**Finding the biaxial strain in the (001) plane that gives HgI (I4/mmm) a chosen band gap**

The target is a band gap of 2.216 eV for HgI (I4/mmm), within 0.020 eV, and the variable to adjust is the biaxial strain in the (001) plane. Each run was a calculation with HSE06+D3 in VASP. Because the available runs cover just -3, -2, -1 and 0 %, the question can only be answered to the resolution of these settings.

A first run was made at 0 %, and the result is 2.551 eV. The first run used the setting at one end of the available range, and the value it gave was too high. This meant that only the settings on one side of it were left to try, so the next run used −2 %, which gave 2.333 eV. A straight line through the last two runs reaches the target at about −3.1 %. The nearest available setting is −3 %, which gives 2.206 eV. This is within the tolerance, so the search ended here.